**Tuning the mean nearest-neighbour distance of Zr2HfCN2 (I4mm) through the share of Zr replaced by Ti**

Which share of Zr replaced by Ti brings the mean nearest-neighbour distance of Zr2HfCN2 (I4mm) to 2.125 Å, give or take 0.008 Å? The answer comes from PBE calculations in VASP. At present, the runs are limited to 0, 25, 50, 75 and 100 %.

The first run, at 25 %, gives 2.251 Å.
Too high so far. A single point cannot tell which way the value moves, so another run is made at 0 %, giving 2.287 Å.
With the previous step going the wrong way, the search turns to the other side, at 50 %, where the result is 2.223 Å.
That step moved in the right direction without reaching the target. A run at 75 %, further on, gives 2.164 Å.
The last two runs, joined by a straight line, point to about 92 %. The nearest setting available is 100 %, and it gives 2.120 Å.
With the target of 2.125 Å met within the tolerance, the search ends.

In the order in which they were made, the runs described above are as follows.

```
share replaced (%)  mean nearest-neighbour distance (Å)
25                                                2.251
0                                                 2.287
50                                                2.223
75                                                2.164
100                                               2.120
```